Calculations with r2SCAN+rVV10 in VASP were made, one candidate at a time, to find which of 14 crystals of space group P4/mmm had a volume per atom of 17.0 Å³ within 0.7 Å³.

Known values of the mean atomic mass for the candidates were as follows:

\begin{tabular}{lr}
\hline
candidate & mean atomic mass (u) \\
\hline
TaTeF2 & 86.6 \\
Sn2TeSe & 111.0 \\
LaInN2 & 70.4 \\
ScAlN2 & 25.0 \\
SrZr2PbO6 & 57.3 \\
AgAu & 152.4 \\
InCuAu2 & 143.1 \\
CuIr & 127.9 \\
MnNi6Sn & 65.7 \\
Ba2HfTiO6 & 59.7 \\
CuAu & 130.3 \\
Sr2HfRuO6 & 55.1 \\
Ge2TeSe & 88.0 \\
Pb2TeSe & 155.2 \\
\hline
\end{tabular}

The choice was guided by earlier results for crystals of space group P4/mmm, in which a higher mean atomic mass mostly went with a larger volume per atom.

For CuIr, the first candidate, the volume per atom came out as 13.0 Å³. The value was below the target. A higher mean atomic mass was needed, and AgAu, at 152.4 u, gave 17.1 Å³. Its result matched 17.0 Å³ within the tolerance, which made it the crystal looked for.